**Determination of the share of Ag replaced by Pt at which Ag (fcc) attains a given bulk modulus**

The question to be answered is at which share of Ag replaced by Pt the bulk modulus of Ag (fcc) reaches 91.88 GPa, within 9.00 GPa. It is answered by calculations with rev-vdW-DF2 in CP2K. Only a limited set of settings is available for the calculations, namely 0, 25, 50, 75 and 100 %.

The first run, at 75 %, gives 217.99 GPa. The value exceeds the target, but one run does not show which way to go. A further run at 25 % is made, and 130.36 GPa is obtained. From a linear estimate based on the last two results, the target should be reached near 3 %. The run is therefore made at 0 %, the closest setting available, and 97.80 GPa is obtained. The required value, 91.88 GPa, is reproduced within the tolerance, and the search is concluded.

The table below lists the runs described above, in the order in which they were performed.

```
share replaced (%)  bulk modulus (GPa)
75                              217.99
25                              130.36
0                                97.80
```